**Locating a wanted band gap among crystals of space group Pmm2 that contain oxygen**

This entry searches 8 crystals of space group Pmm2 that contain oxygen for a band gap of 0.91 eV within 0.07 eV, calculating one candidate at a time by rVV10 in VASP 6.6.1. Earlier calculations give the following values of formation energy for the candidates.

\begin{tabular}{lr}
\hline
candidate & formation energy (eV/atom) \\
\hline
WTe3O12 & -1.030 \\
TaSn2BiO6 & -1.856 \\
Ba2TaBiO6 & -2.637 \\
Re3WO12 & -1.763 \\
TiCrCl2O2 & -2.125 \\
TaPb2BiO6 & -1.884 \\
TiCrBr2O2 & -1.985 \\
Sr2TaBiO6 & -2.629 \\
\hline
\end{tabular}

Among crystals of space group Pmm2 that contain oxygen, a higher formation energy has mostly gone with a smaller band gap in earlier results. I let this guide which candidate to try. For TiCrBr2O2, the first candidate, the result is 0.00 eV. Too low. I therefore pick Ba2TaBiO6, whose formation energy is lower at -2.637 eV/atom, and obtain 1.88 eV. On a straight line through the last two results the target lies at a formation energy of about -2.301 eV/atom, so I go to TiCrCl2O2, which comes nearest among the rest at -2.125 eV/atom. It yields 0.00 eV. Since the result lies below the target, I choose a candidate with a lower formation energy. It is Sr2TaBiO6 (-2.629 eV/atom), and the result is 1.68 eV. After four runs, I have not found a suitable crystal. The results and the search rule place the formation energy of the wanted crystal between -2.629 eV/atom and -2.125 eV/atom, and no candidate left untried lies in that interval. The nearest value I obtained was 1.68 eV, for Sr2TaBiO6.